## Adjusting share of P replaced by As to reach a target mean nearest-neighbour distance in AlGa2P3 (I-4m2)

This search finds the share of P replaced by As that brings the mean nearest-neighbour distance of AlGa2P3 (I-4m2) to 2.365 Å, with a tolerance of 0.005 Å. All runs were done with r2SCAN in the unnamed plane-wave code. For this question, the choice is limited to 0, 33.3, 50, 83.3 and 100 %, since those are the only settings at which runs are possible.

We start at 50 %. This gives 2.390 Å. That is too high, and a single run does not tell us which way to move. A second run at 33.3 % gives 2.381 Å. A linear estimate from the last two runs puts the target near 4 %. We run at 0 %, the closest available setting, and get 2.364 Å. That meets the target within the tolerance, which ends the search after three runs.

For reference, every run is collected in the following table in the order it was carried out.

```
share replaced (%)  mean nearest-neighbour distance (Å)
50                                                2.390
33.3                                              2.381
0                                                 2.364
```